Finding the share of O replaced by S at which SiGeO4 (I-4) has the desired formation energy

The aim is to find the share of O replaced by S at which the formation energy of SiGeO4 (I-4) comes to -1.4414 eV/atom, within 0.0900 eV/atom. Calculations with PBE in CP2K are used for this. Only the settings 0, 25, 50, 75 and 100 % are available for runs.

The initial run at 75 % gives a value of -0.8405 eV/atom. The value is too high, but a single run does not indicate the direction. A second run at 100 % gives -0.4862 eV/atom. From a straight line through the last two points, about 33 % is expected to meet the target. The nearest setting is 25 %, and it gives -1.6488 eV/atom. The last two runs, joined by a straight line, point to about 38 %. At 50 %, the nearest setting available, the result is -1.2218 eV/atom. Neither 25 % nor 50 % gives a result within the tolerance, although the target of -1.4414 eV/atom lies between them and no setting exists between the two. Of these, 25 % is closer, with -1.6488 eV/atom. By a straight line between the two results, the target would be reached at about 37 %.